Which of the 11 crystals that contain sulfur has a Debye temperature within 7.00 K of 289.24 K? I calculated the candidates in turn with PET-OMat-S, using UPET.

The candidates and their known mean atomic masses are as follows.

```
candidate      structure  mean atomic mass (u)
Zn3Al3As2PS3          Cm                 46.17
TiMo2SnS8           C2/m                 51.25
InTlCu2S4            I-4                 71.82
Sn3Se2S             C2/m                 91.02
Nb2Mo2Se5S            Pm                 80.46
MgZnCd2S4            I-4                 55.34
Mg3Zn3TeSe3S2       P31m                 58.14
Sn2Pb2TeSe2S      P4/mmm                121.18
Al2TeS              R-3m                 53.41
In2CuAgSe2S2          C2                 77.89
FeTeS             Pmn2_1                 71.83
```

Among crystals that contain sulfur, a higher mean atomic mass has generally gone together with a lower Debye temperature in earlier results. The selection here is guided accordingly.

For the first candidate, In2CuAgSe2S2, the Debye temperature comes out as 214.28 K.

That is too low, so the next candidate should have a lower mean atomic mass: MgZnCd2S4, at 55.34 u. It gave 274.15 K.

A linear estimate from the last two results points to a mean atomic mass near 49.66 u. The closest remaining candidate is TiMo2SnS8, at 51.25 u, which gives 298.58 K.

The value is too high. Moving to a higher mean atomic mass, the next candidate was Al2TeS, with 53.41 u, and it gave 292.49 K.

With this result, the crystal sought has been found, after four runs.